Calculations with r2SCAN in VASP serve to find the biaxial strain in the (001) plane that brings the strain normal to the plane of HfTi3O8 (Cm) to -0.915 %, to within 0.200 %. Calculations are available only at -2, -1, +1 and +2 %, so the answer must be chosen from these settings.

The search begins at -1 % with a value of 0.994 %. The value so far is too high. Since a crystal that is stretched in a plane usually gets thinner across it, the next run uses +1 %, which gives -0.934 %. This agrees with the target of -0.915 % within the tolerance, so the search ends after two runs. Interpolating between the calculated settings, -0.915 % itself corresponds to roughly +0.98 %.